Using VASP 6.6.1 with r2SCAN, we search for the strain along [001] under uniaxial stress at which the mean nearest-neighbour distance of Ti3Mo5N8 (Pmm2) equals 2.1496 Å to within 0.0003 Å. Calculations can be run only at the settings -1.5, 0, +1.5 and +3 %.

The first run, at 0 %, gives 2.1454 Å. We know that stretching a crystal usually moves its atoms apart. With the current value too low, this points to +3 % as the next setting, and the run there gives 2.1505 Å. The results at 0 % and +3 % bracket the target. A run at +1.5 %, in between, gives 2.1497 Å. This value is close enough to the target, so the search is finished.